The question addressed here is at which pressure the minimum direct gap of ZnCdSe2 (P-4m2) comes to 0.769 eV, allowing a deviation of 0.010 eV. Calculations with PBEsol, run in CP2K, are used to answer it. Calculations in this data set can be run only at 0, 2, 4 and 6 GPa, and no intermediate settings are available.

The first run, at 6 GPa, gives 0.835 eV. The search began at one end of the settings, where the result turned out too high. Only one direction was left open after that, and the following run, at 2 GPa, gave 0.694 eV.

A straight line through the last two runs reaches the target at about 4.1 GPa. The nearest available setting is 4 GPa, and the run there gives 0.769 eV. This meets the target of 0.769 eV within the tolerance, and the search stopped after three runs in total.